The task was to set the biaxial strain in the (001) plane so that Nb3Mo3C4 (P4mm) had a mean nearest-neighbour distance of 2.1025 Å, within 0.0010 Å. Calculations with PBEsol in VASP answered it. Runs were possible only at -1.6, -0.8, 0, +0.8 and +1.6 %.

A first run at 0 % came out at 2.0945 Å. That was too low. One run did not show which way to go, so we tried −1.6 %. It gave 2.1099 Å.

Fitting a straight line to the last two points gave about −0.83 %. At −0.8 %, the nearest available setting, the value was 2.1019 Å. That fell within the tolerance. No further run was needed.